## Which of the crystals of three elements has the longitudinal speed of sound we want

Among 11 crystals of three elements, we want the one that reaches a longitudinal speed of sound of 3.1 km/s, within 0.2 km/s. We compute the longitudinal speed of sound with PBEsol in VASP 6.6.1, one crystal after another. Here is the mean nearest-neighbour distance for each candidate, taken from earlier calculations.

```
candidate	structure	mean nearest-neighbour distance (Å)
CdCS3	R-3c	1.897
Pt4SeS3	Pm-3m	2.520
CsBiSe2	R-3m	3.106
YAsO4	I4_1/a	1.820
Na5Li3Te4	P-43m	3.005
AlGa2N3	P3m1	1.920
Hg4SeS3	P-43m	2.568
CoMoSi	half-Heusler	2.377
HfPtGe	half-Heusler	2.641
Al3InN4	Pm	1.914
ZrNi2Si2	I4/mmm	2.374
```

We lean on a trend from earlier results. In crystals of three elements, the ones with a larger mean nearest-neighbour distance mostly show a lower longitudinal speed of sound, and that tells us where to look.

The first candidate is Na5Li3Te4, which gives 3.4 km/s. That lands too high. We choose CsBiSe2, which has a larger mean nearest-neighbour distance of 3.106 Å, and get 3.1 km/s. So this is the crystal we are looking for, and we stop after two runs.